Calculations with PBE in GPAW are used to track down the biaxial strain in the (10-10) plane at which the mean nearest-neighbour distance of BN (wurtzite) comes to 1.542 Å, allowing a margin of 0.002 Å. Runs are available at -3.6, -2.4, -1.2 and 0 % and at no other settings.

Starting at 0 %, the calculation returns 1.566 Å.

So far the result is too high. Physics offers a guide here: stretching a crystal usually moves its atoms apart. Following that hint, the next run uses -1.2 % and yields 1.554 Å.

Fitting a straight line to the last two points puts the target near -2.4 %. At -2.4 %, the nearest setting available, the result is 1.542 Å.

This result is close enough to the target of 1.542 Å, and the search stops.